### Finding the share of Cd replaced by Mg at which Cd3Hg2Te3S2 (Cm) reaches a target lattice parameter c

The task is to bring the lattice parameter c of Cd3Hg2Te3S2 (Cm) to 6.0011 Å, within 0.0070 Å, by changing the share of Cd replaced by Mg. Each run is an LDA calculation in CP2K. We can only run the calculation at 0, 33.3, 66.7 and 100 %. No other settings are available.

Our first calculation is at 0 %. It yields 6.1518 Å. The first setting lies at the end of the range. Its value is too high. So the search continues on the one side that is left, with 33.3 %. This gives 6.0869 Å. We draw a straight line through the last two results. It meets the target near 77 %. We run at 66.7 %, the closest setting, and get 6.0415 Å. By a straight line through the last two runs, the target lies near 96 %. The nearest setting is 100 %. It yields 6.0049 Å. This meets the target. The search is over after four runs.

Each run is shown below, in the order in which it was made.

| share replaced (%) | c (Å) |
|---|---|
| 0 | 6.1518 |
| 33.3 | 6.0869 |
| 66.7 | 6.0415 |
| 100 | 6.0049 |